We look for the strain along [001] under uniaxial stress that brings the volume per atom of Bi2SO2 (Pnnm) to 18.075 Å³, allowing a tolerance of 0.009 Å³. The calculations use r2SCAN in the unnamed code. Calculations are available only at -0.5, 0, +0.5 and +1 %, so the answer has to be one of these settings.

The search opens with a run at +1 %, which gives 18.146 Å³. 0 % is the next choice: the value is too high, and stretching a crystal usually gives it more volume. It yields 18.057 Å³.

The target lies between the results at 0 % and +1 %, so the next run is at +0.5 %, between the two. It gives 18.101 Å³. The results for the adjacent settings 0 % and +0.5 % straddle 18.075 Å³, and neither is close enough. Of the two, 0 % is nearer, giving 18.057 Å³. Drawing a straight line between the two results, one would expect to reach the target at about +0.20 %.